Strain along [001] under uniaxial stress needed to reach a target density in Ta2NbC3 (C2/m)

We look for the strain along [001] under uniaxial stress at which the density of Ta2NbC3 (C2/m) equals 12.01 g/cm³, allowing a tolerance of 0.01 g/cm³. The answer comes from calculations with PBE in GPAW. Keep in mind that runs exist only for 0, +0.8, +1.6 and +2.4 %, so the answer must be one of these settings.

The first run, at 0 %, gives 12.11 g/cm³. Because stretching a crystal usually lowers its density, a result that is too high tells us which side to search on. The next run uses +1.6 % and gives 12.01 g/cm³. This is within the tolerance, so the search ends here.